Searching among crystals with the half-Heusler structure for a given minimum optical phonon frequency

Among 14 crystals with the half-Heusler structure, one with a minimum optical phonon frequency of 226 cm⁻¹, within 6 cm⁻¹, is sought. Candidates are calculated one at a time with PET-OMat-S in UPET.

For each candidate, the mean nearest-neighbour distance is known from earlier calculations:

```
candidate  mean nearest-neighbour distance (Å)
MnPtAs                                    2.60
NiRuSi                                    2.39
VNiSi                                     2.37
InAuSn                                    2.92
AlInPt                                    2.70
RuMoSi                                    2.51
ScZnSb                                    2.81
MnGaPt                                    2.59
TiPtGe                                    2.59
AlGaAu                                    2.65
HfPdSn                                    2.75
CoMoSi                                    2.40
HfAlPd                                    2.68
LuPtSb                                    2.83
```

Among crystals with the half-Heusler structure, a larger mean nearest-neighbour distance mostly goes with lower values of minimum optical phonon frequency, according to earlier results. The search uses this.

The first candidate is AlGaAu, with a minimum optical phonon frequency of 145 cm⁻¹. The value is too low, so NiRuSi is tried next for its smaller mean nearest-neighbour distance of 2.39 Å. It gives 215 cm⁻¹. Too low. Moving to a smaller mean nearest-neighbour distance, the next candidate is VNiSi (2.37 Å), which yields 281 cm⁻¹. After three runs, the search ends without a match. The mean nearest-neighbour distance sought lies between 2.37 Å and 2.39 Å, and none of the remaining candidates has a value there. The nearest was NiRuSi's, at 215 cm⁻¹.